Search over strain along [0001] under uniaxial stress for AlGa2P3 (P3m1): the volume per atom should come to 19.987 Å³ within 0.020 Å³. Calculations: PBEsol, VASP. Only the settings -2, -1, 0, +1 and +2 % are open for runs.

The first run, at 0 %, gives 20.215 Å³. The last result is too high, and stretching a crystal usually gives it more volume. The next run therefore uses −1 % and gives 20.094 Å³.

A straight line through the last two runs reaches the target at about −1.9 %. Nearest available setting: −2 %, giving 19.976 Å³. That is near enough to 19.987 Å³, so the search ends after three runs.